This workflow looks for the strain along [100] under uniaxial stress that brings the transverse strain of Ni2SiGe (Pmn2_1) to −0.61 %, with a tolerance of 0.09 %. The calculations use PET-OMAD-S in UPET 0.3.1. The set of settings for which runs can be carried out is fixed to -2, -1, +1 and +2 %.

At +2 %, the first calculation gives −0.91 %.

Because a crystal that is stretched in one direction usually shrinks across it, and the value so far is too low, the workflow moves to +1 %. This run gives −0.45 %.

The target of −0.61 % lies between the results for +1 % and +2 %, which are neighbouring settings, but neither result is within the tolerance. The closest is +1 %, with −0.45 %. A straight line between the two results reaches the target at about +1.3 %.